For MnTl2CoBr6 (P-3m1), the aim is a density of 5.20 g/cm³ within 0.01 g/cm³. The biaxial strain in the (0001) plane is varied, and each setting is calculated with PBE in GPAW 26.7.0. The available settings for this search are 0, +0.75, +1.5 and +2.25 %, so the answer has to be taken from these alone.

A first calculation at 0 % gives a value of 5.43 g/cm³.
Because stretching a crystal usually lowers its density, a result that is too high tells us which side of the range to try next. We therefore choose +0.75 % and obtain 5.35 g/cm³.
Based on a linear estimate through the last two runs, the target should lie at about +2.16 %. At +2.25 %, the nearest available setting, the result is 5.20 g/cm³.
This is within the tolerance of the target, so the search ends here.

All runs discussed so far are summarized in the following table, listed in the sequence in which they were carried out.

\begin{tabular}{lr}
\hline
strain (\%) & density (g/cm³) \\
\hline
0 & 5.43 \\
0.75 & 5.35 \\
2.25 & 5.20 \\
\hline
\end{tabular}